We want to find, among 9 point defects in crystals that contain sulfur, one with a change in volume per atom of 8.625 % (within 0.200 %). Each candidate is calculated in turn using SevenNet-0+D3(BJ) in SevenNet.

The distance to the site's neighbours values below come from earlier calculations, one for each candidate.

| candidate | crystal structure | defect | mean distance to neighbours (Å) |
|---|---|---|---|
| ZrHf2Se4S2 | Cm | N-doped, cell of 27 atoms | 2.0570 |
| GaInSeS | P-6m2 | 12.5% Pb | 2.7433 |
| HfSn3SeS7 | R3m | Sb-doped, cell of 48 atoms | 2.6073 |
| Hf4TeSe6S | Pm | Cl-doped, cell of 24 atoms | 2.6312 |
| TiSn3Se4S4 | Cm | 12.5% P | 2.4179 |
| Rb2S | antifluorite | 25% I | 3.6279 |
| ZrHfSe3S | P3m1 | Bi-doped, cell of 24 atoms | 2.9880 |
| Zn5CdTe5S | P3m1 | In-doped, cell of 48 atoms | 2.7961 |
| Cd2SeS | Pm | As-doped, cell of 32 atoms | 2.5780 |

For point defects in crystals that contain sulfur, earlier results show that those with a larger distance to the site's neighbours mostly have a larger change in volume per atom. That helps decide which candidate to try next.

First up is TiSn3Se4S4 with 12.5% P, and its change in volume per atom is 1.576 %. Too low, so the next choice is Bi-doped ZrHfSe3S, whose distance to the site's neighbours is larger at 2.9880 Å. The result is 5.055 %. A straight line through the last two results puts the target at a distance to the site's neighbours of about 3.5730 Å. Of the remaining candidates, Rb2S with 25% I is closest, at 3.6279 Å, and it gives 8.727 %. That is within tolerance, so this crystal is the answer to the search.